Here the search runs over 11 crystals that contain molybdenum, seeking a density of 9.341 g/cm³ within 0.300 g/cm³. We compute one candidate at a time, with EAM in LAMMPS.

The candidates and their known mean atomic masses are as follows.

```
candidate           mean atomic mass (u)
TaWMo (P3m1)                      153.58
AlW2Mo3 (Pm)                      113.75
WMo3 (Cmme)                       117.92
TaMo (P4/mmm)                     138.45
TaWMo6 (Pm)                       117.56
TiAlMo6 (Pm-3)                     81.32
Pt2Mo (Immm)                      162.04
W3Mo (P4_2/mmc)                   161.87
Ta4Co2WMo (P4/mmm)                140.18
WMo8 (I4/mmm)                     105.72
TiMo5 (P4/mmm)                     87.94
```

Earlier results for crystals that contain molybdenum show that those with a higher mean atomic mass mostly have a higher density. This guides the choice of the next candidate.

The search begins with AlW2Mo3, which gives 11.649 g/cm³.

The value exceeds the target, so we turn to a crystal with a lower mean atomic mass. For TiMo5, at 87.94 u, the result is 9.217 g/cm³.

This is the crystal we were looking for, and the search ends here.